Which of 9 films with (110) faces that contain carbon has a work function of 3.57 eV within 0.09 eV? The work function is calculated with PBE in Quantum ESPRESSO 7.5, one candidate at a time. Earlier calculations give the following values of mean nearest-neighbour distance for the candidates.

```
candidate,crystal structure,film,mean nearest-neighbour distance (Å)
HfTiCN(110),P4/mmm,9.0 Å,2.1472
LiScBC2(110),–,"9 Å, Li at the surface",1.7229
ZrInCN(110),–,"9 Å, In at the surface",2.2123
Zr2HfCN2(110),I4mm,9.2 Å,2.2058
Zr2CN(110),P4/mmm,11.6 Å,2.2424
TiTaNbC3(110),I4mm,6.7 Å,2.1381
ZrHfCN(110),P4/mmm,4.6 Å,2.2301
ScGaBC2(110),–,"9 Å, Ga at the surface",1.7541
Zr2GaInC2N2(110),–,"9 Å, Ga at the surface",2.1645
```

Since earlier results for films with (110) faces that contain carbon show that a larger mean nearest-neighbour distance mostly goes with a smaller work function, the choice follows this trend.

For the first candidate, Zr2CN(110), the work function is 2.89 eV. Too low. The next candidate has a smaller mean nearest-neighbour distance: TiTaNbC3(110), at 2.1381 Å, gives 3.56 eV. This crystal matches the target of 3.57 eV within tolerance and is the one sought, found after two runs.